Using PBE in CP2K, we calculate the minimum direct gap of 10 crystals of space group Cm one at a time until one comes to 2.37 eV, within 0.10 eV.

For each candidate, the volume per atom is available from previous calculations and is listed below.

| candidate | volume per atom (Å³) |
|---|---|
| Sc2SiGeO7 | 12.294 |
| Y5GaN6 | 16.581 |
| AlBi3O6 | 15.115 |
| AlB2N3 | 8.802 |
| Ge3TeSeS | 24.853 |
| YAlGa4N6 | 12.615 |
| AlGa2N3 | 11.479 |
| Ga2B3As2N3 | 11.343 |
| AlIn3O6 | 12.896 |
| AlGaSe3 | 23.240 |

For crystals of space group Cm, earlier results suggest that the minimum direct gap is mostly smaller where the volume per atom is larger. We let this guide the search. The first candidate is AlB2N3, and its minimum direct gap comes out as 3.25 eV. That is too high, so next comes a crystal with a larger volume per atom: YAlGa4N6, whose volume per atom is 12.615 Å³. It gives 2.06 eV. A linear estimate from the last two results places the target near a volume per atom of 11.622 Å³. The closest remaining candidate is AlGa2N3, at 11.479 Å³, which gives 2.31 eV. With this result inside the tolerance, the search has found its crystal after three runs.